Finding the isotropic strain at which TiAl (P4/mmm) reaches a target shortest interatomic distance

The question addressed here is which isotropic strain brings the shortest interatomic distance of TiAl (P4/mmm) to 2.768 Å, to within 0.010 Å, and it is answered by a series of PBE calculations with the unnamed code. Within the present set of calculations, the setting can take only the values -1.89, -0.36, 0, +0.81, +1.07 and +5.2 %, and values in between are not accessible.

The search opens with a run at +5.2 %, which gives 2.971 Å. As the current result is too high and stretching the lattice lengthens the bonds, the search continues on the side this indicates, with +1.07 %. That run gives 2.854 Å. A straight line through the last two runs reaches the target at about -1.97 %. The nearest available setting is -1.89 %, and there the calculation gives 2.770 Å. Since this falls inside the tolerance, the search ends, after three runs in total.